The question is at which biaxial strain in the (10-10) plane the band gap of ZnS (wurtzite) reaches 2.111 eV, within 0.010 eV. I answered it with calculations using PBE+D3(BJ) in GPAW. For the structures themselves, a prior relaxation with PBE was used. The available runs are at -1, 0, +1 and +2 %, and computing at any other setting was not possible.

A first run at 0 % yields 2.070 eV.

The result falls short, but one point can't tell which way to move. At −1 %, the second run gives 2.106 eV. Close enough: the result is within tolerance, and two runs were needed in total.